### Matching a target bulk modulus within crystals of space group Pmm2

This entry records a search among 12 crystals of space group Pmm2 for a bulk modulus of 175.0 GPa, within 4.0 GPa. I run PET-OMat-S in UPET for one candidate at a time. The volume per atom of each candidate is known from earlier calculations:

| candidate | volume per atom (Å³) |
|---|---|
| Ni3Pd3Sn2 | 14.84 |
| Fe3CoAg4Pt4 | 15.17 |
| Al6Co2NiCuPt2 | 13.07 |
| AlBSbP | 19.39 |
| Al3Ga3Sb4As2 | 27.91 |
| Ga2In2SbAs2P | 27.35 |
| MnCoCu5Pd | 12.40 |
| MnFeNi5Ir | 11.67 |
| AlGa5As3P3 | 22.25 |
| MnFeNiPt | 13.11 |
| AlGaInSbAs2 | 27.72 |
| Zn3Ag3Sn2 | 19.55 |

For crystals of space group Pmm2, earlier results suggest that the bulk modulus is mostly lower when the volume per atom is larger. I pick the next candidate with this in mind.

The first run, on Ni3Pd3Sn2, gives 151.7 GPa. The result is too low. Next is MnFeNi5Ir, whose volume per atom is smaller at 11.67 Å³, and it gives 172.9 GPa. I stopped here, since this crystal fits the target of 175.0 GPa.